This search covers 11 crystals of two elements. The target is an entropy at 298 K of 28.90 J/(K·mol of atoms), within 1.00 J/(K·mol of atoms), calculated with LDA in VASP for one candidate at a time.

Known values of the mean atomic mass for the candidates are as follows.

| candidate | mean atomic mass (u) |
|---|---|
| MgHg (CsCl type) | 112.45 |
| AlN (rock salt) | 20.49 |
| CaHg (CsCl type) | 120.33 |
| BaS (rock salt) | 84.70 |
| Li3Sb (Fm-3m) | 35.65 |
| MgPd (CsCl type) | 65.36 |
| AlIr (CsCl type) | 109.60 |
| AlSb (zinc blende) | 74.37 |
| BP (wurtzite) | 20.89 |
| MgRh (CsCl type) | 63.61 |
| SrHg (CsCl type) | 144.11 |

Within crystals of two elements, earlier data show that crystals with a higher mean atomic mass mostly also have a higher entropy at 298 K. This is used to direct the search.

1. Starting with CaHg, the result is 46.83 J/(K·mol of atoms).
2. This is too high, so a crystal with a lower mean atomic mass is taken next: MgPd, whose mean atomic mass is 65.36 u. It gives 31.46 J/(K·mol of atoms).
3. A linear estimate places the target at a mean atomic mass of about 56.20 u. Among the remaining candidates, MgRh is nearest with 63.61 u, and its result is 29.23 J/(K·mol of atoms).

The target is met by MgRh, with a value of 29.23 J/(K·mol of atoms).